### Finding the biaxial strain in its plane that gives MoSe2 (single layer) a chosen minimum direct gap

For MoSe2 (single layer), which biaxial strain in its plane gives a minimum direct gap of 1.01 eV? Within 0.03 eV is close enough. Calculations with GFN1-xTB in tblite will tell. We can only run the calculations at -3, -1.5, 0, +1.5 and +3 %.

The first run is at -3 %. It gives 1.67 eV.

Starting at an extreme setting gave a value that was too high. Only one direction is now open. The next run uses -1.5 % and returns 1.47 eV.

From the last two runs, a linear estimate gives roughly +2.0 %. The closest setting we can use is +1.5 %. There the value is 1.15 eV.

Fit a straight line to the last two points. It meets the target at about +2.8 %. So the next run is at +3 %, the nearest setting, and gives 1.02 eV.

That is close enough to 1.01 eV. The search stops after four runs.